**Finding a crystal with a given band gap among crystals of space group P3m1 that contain nitrogen**

We want to find, among 13 crystals of space group P3m1 that contain nitrogen, one with a band gap of 2.327 eV, give or take 0.100 eV. Candidates are calculated one after another with r2SCAN in GPAW 26.7.0. Structures were not relaxed in these runs but taken from a prior relaxation with PBE.

For every candidate, the mean atomic mass is known in advance and is listed below.

\begin{tabular}{lr}
\hline
candidate & mean atomic mass (u) \\
\hline
ScAlGaN3 & 30.6 \\
Al2Ga4SbN5 & 43.7 \\
Ga2InB3N6 & 30.9 \\
RuMoN2 & 56.3 \\
ZrHfCN & 73.9 \\
YAlN2 & 36.0 \\
TaNbN & 96.0 \\
ZrHfMo4N6 & 61.5 \\
Al3GaB2N6 & 21.4 \\
Al3InN4 & 31.5 \\
AlGaInN3 & 42.3 \\
ScAl3N4 & 22.7 \\
In2PN & 68.7 \\
\hline
\end{tabular}

Earlier results for crystals of space group P3m1 that contain nitrogen show that those with a higher mean atomic mass mostly have a smaller band gap, which guides the choice.

The first candidate is TaNbN, and its band gap comes out as 0.000 eV. The result is too low. Choosing a lower mean atomic mass, we take ZrHfMo4N6, whose mean atomic mass is 61.5 u, and get 0.000 eV. The value falls short of the target, which points to a lower mean atomic mass. The next candidate is ScAl3N4, with 22.7 u, giving 3.411 eV. From a straight line through the last two results, the mean atomic mass we want is about 35.0 u. The nearest remaining candidate is YAlN2 (36.0 u), giving 2.357 eV. This is the crystal in question, found after four runs.